**Crystals that contain selenium: screening by minimum direct gap**

For 14 crystals that contain selenium, the minimum direct gap is not yet known. The crystal that reaches 1.22 eV, within 0.09 eV, is located by calculating the candidates successively with PBEsol in Quantum ESPRESSO.

Previous calculations have established the formation energy of all candidates. The values are collected in the table that follows.

```
candidate     structure  formation energy (eV/atom)
Na2YSe2F           Cmmm                     −1.8833
Zn5Te4Se            R3m                     −0.4287
Cd2SnPb2Se5         R3m                     −0.4863
CdCu2SiSe4          I-4                     −0.3422
MgZn2Se3           Imm2                     −0.8354
AlAgSe2           P-4m2                     −0.5356
Mg3Se2S            P3m1                     −1.2723
Sc4Cu2AsPSe4       C222                     −0.9167
Mg2SeS              R3m                     −1.3063
Mg4Cd3Se3S4         R3m                     −1.0052
HgPbSe2            P3m1                     −0.2155
Cd4Te3Se          P-4m2                     −0.4039
ZnCd3Se4           P3m1                     −0.5623
Mg3ZnSe4           R-3m                     −1.0342
```

The choice follows a trend seen in earlier results for crystals that contain selenium, in which a higher formation energy mostly goes with a smaller minimum direct gap.

Starting with AlAgSe2, one obtains a minimum direct gap of 0.65 eV. As the result falls short of the target, the next candidate should have a lower formation energy. Sc4Cu2AsPSe4, with −0.9167 eV/atom, gives 0.48 eV. Against the expected tendency, Sc4Cu2AsPSe4 lies further from the target. Evidently the formation energy does not determine the result alone. The search proceeds. As the result falls short of the target, the next candidate should have a lower formation energy. Mg2SeS, with −1.3063 eV/atom, gives 2.60 eV. Drawing a straight line through the last two points, one expects the target at a formation energy of roughly −1.0527 eV/atom. Mg3ZnSe4, with −1.0342 eV/atom, lies nearest to this and yields 1.23 eV. Since this result is within the tolerance, the crystal in question is the one looked for.